At which share of Se replaced by S does the Debye temperature of CdSe (zinc blende) come to 256 K, give or take 4 K? We answer this with Stillinger-Weber runs in LAMMPS. The available settings are limited to 0, 25, 50, 75 and 100 %, and the answer must be sought among these.

First run at 50 %: 289 K.

Too high so far. To see which direction helps, a second run at 75 %: 309 K.

Going by a linear estimate, about 9 %. The nearest setting is 0 %, giving 255 K.

Close enough to 256 K, so we're done.

To keep track, the runs just described are listed here in the order they were made.

| share replaced (%) | elastic Debye temperature (K) |
|---|---|
| 50 | 289 |
| 75 | 309 |
| 0 | 255 |